### Screening in-plane Young's moduli of single layers

The aim is an in-plane Young's modulus of 111.37 N/m, within 4.00 N/m, among 10 single layers. Each candidate gets its own PET-OMat-S calculation in UPET. Previous calculations give these mean nearest-neighbour distances for the candidates.

| candidate | mean nearest-neighbour distance (Å) |
|---|---|
| Mo4Te4Se3S | 2.57 |
| ZrS2 | 2.57 |
| PbBi2Te4 | 3.15 |
| SnPbBr4 | 3.04 |
| WSe2 | 2.55 |
| PbI2 | 3.28 |
| NbReS4 | 2.42 |
| WS2 | 2.42 |
| FeSbSe4 | 2.46 |
| WTe2 | 2.74 |

Previous data on single layers link a larger mean nearest-neighbour distance to a lower in-plane Young's modulus in most cases, and that steers which candidate comes next. A first calculation on WTe2 returns 79.80 N/m. Since this falls short, a candidate with a smaller mean nearest-neighbour distance is chosen: FeSbSe4 (2.46 Å), which returns 28.89 N/m. FeSbSe4 moves the value away from the target, contrary to the rule of thumb. The mean nearest-neighbour distance alone does not decide the outcome, so the search continues. With the value too low, NbReS4 comes next for its smaller mean nearest-neighbour distance of 2.42 Å, and it gives 112.62 N/m. That matches the target within tolerance, and the search ends with this crystal.